From a set of 10 crystals of space group I4mm that contain arsenic, a crystal with a bulk modulus of 95.2 GPa is sought, with a tolerance of 2.0 GPa. The bulk modulus is computed for one candidate at a time using MACE-MPA-0 in MACE.

The volume per atom of each candidate is known from earlier calculations and is listed below.

```
candidate        volume per atom (Å³)
Ca4BiAs                         30.75
ScGaInAs3                       22.62
Sr4Pd8BiSbAs4P2                 21.03
Ba2Pd4SbAsP2                    22.75
EuGaRu2As                       19.04
BaNi2AsP                        19.29
CeGaNi2As                       16.74
CaRu2AsP                        17.34
SrPd2AsP                        19.16
HfGaNi2As                       14.71
```

For crystals of space group I4mm that contain arsenic, previous results indicate that the bulk modulus is mostly lower where the volume per atom is larger. The next candidate is chosen on this basis. The first calculation is carried out for Ca4BiAs and yields a bulk modulus of 32.1 GPa. As the result is too low, a candidate with a smaller volume per atom is taken next. For ScGaInAs3 (22.62 Å³), the calculation gives 55.7 GPa. Being below the target, this result points to a crystal with a smaller volume per atom. CaRu2AsP, whose volume per atom is 17.34 Å³, gives 94.6 GPa. This is the crystal that was sought, and the search concludes here.